Pressure required for a target minimum direct gap in Cs2Se (P6_3/mmc)

The question here is at which pressure the minimum direct gap of Cs2Se (P6_3/mmc) reaches 2.961 eV, within 0.020 eV. Calculations with HSE06@PBE in GPAW are used to answer it. The calculations were performed on crystal structures previously relaxed with PBE. Calculations can be run only at the following settings: 0, 0.5, 1 and 2 GPa.

Starting at 0 GPa, the calculation gives 2.733 eV. The starting setting sat at the edge of what is available, and the value it produced is too low. That leaves only settings on one side. Running 1 GPa next gives 2.970 eV. This meets the target: at 1 GPa, the value is 2.970 eV. In total, two runs were needed.